**Finding the pressure that gives NaNO3 (R-3c) a chosen volume per atom**

We want the volume per atom of NaNO3 (R-3c) to come to 10.3 Å³, give or take 0.1 Å³, by changing the pressure. Each run is a calculation with r2SCAN in VASP. Only the following settings are available for runs: 0, 2, 4, 6 and 8 GPa.

We begin at 0 GPa and obtain 12.0 Å³. Here pressure lowers the volume per atom. With the value so far too high, that places the next run at 2 GPa, and the result there is 11.4 Å³. If the value changes linearly, the target lies at about 5.7 GPa. So we take 6 GPa, the nearest setting, and find 10.6 Å³. Drawing a straight line through the last two results, we expect the target near 7.5 GPa. We run at 8 GPa, the closest setting available, and obtain 10.3 Å³. The value falls within the tolerance, so no further runs are needed. In all, the search took four runs.